**Screening crystals of space group P-1 that contain oxygen for a target band gap**

This search looked for a crystal among 9 crystals of space group P-1 that contain oxygen whose band gap was 2.68 eV to within 0.08 eV. Each candidate was calculated separately with rev-vdW-DF2 in VASP. Values of formation energy for each candidate, taken from earlier calculations, were as follows.

```
candidate    formation energy (eV/atom)
AsP2H5O10                         -1.56
CuGeH12N2O6                       -0.88
CuSnH12N2O6                       -0.87
SiPb5O8                           -1.50
GePb5O8                           -1.31
In2Ge4O11                         -1.59
CuSiH12N2O6                       -1.00
CuPbH12N2O6                       -0.76
PbC2O4                            -1.32
```

Earlier results for crystals of space group P-1 that contain oxygen showed that those with a higher formation energy mostly had a smaller band gap. This guided the choice of candidates. For the first candidate, CuPbH12N2O6, the calculated band gap was 0.63 eV. The value was too low. The search moved to a lower formation energy with PbC2O4 (-1.32 eV/atom), which gave 2.69 eV. Its result lay close enough to the target of 2.68 eV, so this was the crystal that was looked for.